# Search over biaxial strain in the (001) plane for a target volume per atom in MgCr2O4 (I4_1/amd)

The target is a volume per atom of 9.93 Å³ for MgCr2O4 (I4_1/amd), within 0.01 Å³. To find the biaxial strain in the (001) plane that gives it, runs with PBEsol in VASP were made. Runs are restricted to -3.6, -2.4, -1.2 and 0 %, and no intermediate settings can be computed.

At 0 %, the first run gives 10.18 Å³.

So far the value is too high. Since stretching a crystal usually gives it more volume, the next setting lies on the side that corrects this, and -2.4 % gives 10.03 Å³.

From a linear estimate through the last two runs, the target lies at about -4.0 %. The closest setting, -3.6 %, gives 9.93 Å³.

The target of 9.93 Å³ is met within the tolerance, and no further runs are needed.